The task is to find the strain along [110] under uniaxial stress that brings the volume per atom of Na8PtIrO8 (P4/m) to 13.415 Å³, within 0.020 Å³, with PET-OMAD-S calculations in UPET. No settings other than 0, +1.2, +2.4 and +3.6 % were accessible to the calculations.

Starting at 0 %, the result is 13.176 Å³. It is known that stretching a crystal usually gives it more volume. As the current value is too low, the next run uses +1.2 % and gives 13.290 Å³. A straight line through the last two runs reaches the target at about +2.5 %. The nearest available setting, +2.4 %, gives 13.407 Å³. This is close enough to the target, and three runs suffice.